### Electronic permittivity of AlN (zinc blende) as a function of biaxial strain in the (110) plane, and where it meets the target

At what biaxial strain in the (110) plane does the electronic permittivity of AlN (zinc blende) come to 4.616, within 0.005? The runs below, done with PBE in VASP, answer this. I should say that runs are possible at -1.6, -0.8, 0, +0.8 and +1.6 % and at nothing in between.

Starting at −1.6 %, the result was 4.577. Next comes 0 %, with a result of 4.618. The reason for this choice is that the first run, at an end of the available settings, gave a value that was too low, which leaves only one side open. That meets the target within the tolerance, so there was no need to go further. In all, the search used two runs. Between the runs, an interpolation puts exactly 4.616 at about −0.078 %.